# Finding the biaxial strain in the (001) plane that gives BiSbSeO2 (Cmmm) the wanted band gap

The aim here is to find the biaxial strain in the (001) plane at which BiSbSeO2 (Cmmm) has a band gap of 0.285 eV, to within 0.010 eV, using HSE06 in VASP. Before these calculations, all structures were relaxed with r2SCAN. The calculations are limited to a fixed set of settings, namely -2.25, -1.5, -0.75 and 0 %.

Our first run is at −0.75 % and gives 0.470 eV. This is too high, and a single run does not show which way to go, so a second run follows at 0 %. It gives 0.555 eV. A linear estimate through the two most recent results points to about −2.38 %. At −2.25 %, the nearest setting available, we get 0.290 eV. This is close enough to the target of 0.285 eV, within the tolerance, and the search ends after three runs.